For CdS (zinc blende), the minimum direct gap should reach 1.501 eV, give or take 0.010 eV. The setting varied is the thickness of a film with (110) faces, and each run uses PBE in GPAW with local orbitals. Runs are available only at the following settings: 6.3, 8.4, 10.5 and 12.6 Å.

At 8.4 Å, the starting point, the result is 1.692 eV. Since the result lies above the target and one run says nothing about the trend, a second run is made at 6.3 Å. It yields 1.786 eV.

The result got further from the target, so the next try is at 10.5 Å, on the other side, with a result of 1.575 eV. The direction was right, but the step was too small. At 12.6 Å, further along, the result is 1.500 eV. This is close enough to 1.501 eV, so no further runs are needed.